Target: a volume per atom of 15.994 Å³ (within 0.100 Å³) for HfSi2O6 (C222). The pressure is varied and each setting is calculated with PBE in VASP 6.6.1. The answer is limited to the computed settings, which are 0, 4, 8 and 12 GPa.

Starting at 0 GPa, the run gives 17.227 Å³. So far the value is too high. It is known that pressure lowers the volume per atom. Accordingly 8 GPa is tried next and yields 15.937 Å³.

This satisfies the tolerance. No more settings are tried. Interpolation between the runs puts the exact value of 15.994 Å³ at about 7.65 GPa.